The aim was to find the biaxial strain in the (0001) plane at which the mean nearest-neighbour distance of Al2AsP (R3m) reached 2.3972 Å, within 0.0007 Å. Each run was an LDA calculation in CP2K 2026.2. The calculations could be set up only at the following settings: 0, +1.5, +3 and +4.5 %.

A first run was made at 0 %, giving 2.3742 Å. At this point the result was too low. It is known that stretching a crystal usually moves its atoms apart, so the search moved to +3 %. This gave 2.3952 Å.

The direction was right, but the target was not yet reached, so +4.5 % came next and gave 2.3985 Å. The search ended without a match. Settings +3 % and +4.5 % are neighbours, and their results bracketed 2.3972 Å, yet both fell outside the tolerance. +4.5 % came closest at 2.3985 Å, and linear interpolation placed the target near +3.9 %.